Among 9 crystals of space group P3m1 that contain selenium, one with a Debye temperature of 164.3 K, within 4.0 K, is sought. The Debye temperature is calculated for one candidate at a time at the PET-OMat-S level with UPET. Values of the volume per atom from earlier calculations are given below for all candidates.

```
candidate    volume per atom (Å³)
Hg4TeSeS2                    30.4
MgCd7Se8                     29.5
MgHgTeSe                     31.9
ZnCd7Se8                     29.1
Zn4TeSeS2                    23.3
Cd4TeSeS2                    29.5
Cd4Hg2Se3S3                  28.3
Be3HgSeS3                    17.6
Mg3TeSeS                     27.9
```

In previous results for crystals of space group P3m1 that contain selenium, the volume per atom and the Debye temperature tend to move in opposite directions, so a larger volume per atom is taken to indicate a lower Debye temperature when candidates are selected.

The search begins with Mg3TeSeS, for which a Debye temperature of 240.9 K is calculated. As the result is too high, MgHgTeSe is calculated next, its volume per atom of 31.9 Å³ being larger. It yields 165.0 K. This result is within the tolerance, so this crystal was identified as the one sought.